# Finding a wanted density among crystals that contain sulfur

Calculations with PBE+D3(BJ) in VASP are run on 10 crystals that contain sulfur, one after the other, until one has a density of 8.90 g/cm³ within 0.20 g/cm³. We already have the mean atomic mass for every candidate, as follows.

| candidate | mean atomic mass (u) |
|---|---|
| S3Cl2 (P2_1/c) | 33.4 |
| LuS (NiAs type) | 103.5 |
| MgCdSeS (P3m1) | 61.9 |
| CuAgS (Cmcm) | 67.8 |
| VW3Se3S5 (P3m1) | 83.3 |
| TiMoTe3S (P3m1) | 93.1 |
| Zr4TeSe6S (P3m1) | 83.2 |
| ZrHfV2S8 (C2/m) | 52.3 |
| ScAgP2S6 (P-31c) | 40.7 |
| W2TeS3 (P3m1) | 98.6 |

The choice is guided by earlier results for crystals that contain sulfur. In these, the density is mostly higher where the mean atomic mass is higher.

S3Cl2 is calculated first. The density is 2.35 g/cm³.

To bring the value up, a crystal with a higher mean atomic mass is chosen. This is LuS (103.5 u), which gives 8.92 g/cm³.

That is within the tolerance, so this crystal is the one sought. The search took two runs.